**The biaxial strain in the (001) plane that gives GaFe2O4 (Imma) a chosen strain normal to the plane**

The target is a strain normal to the plane of −2.888 % for GaFe2O4 (Imma), within 0.300 %. The setting to vary is biaxial strain in the (001) plane. Each run uses PBE in the unnamed plane-wave code. The settings at which a calculation may be performed are restricted to -2.4, -1.2, +1.2 and +2.4 %.

The first run is at −1.2 %. It gives 1.466 %. So far the result was too high. It is known that a crystal that is stretched in a plane usually gets thinner across it. That pointed to +1.2 % as the next setting. The run gave −1.403 %. A linear estimate puts the target near +2.4 %. The nearest setting available is +2.4 %. There the result is −2.841 %. This result is within the tolerance. In total the search used three runs.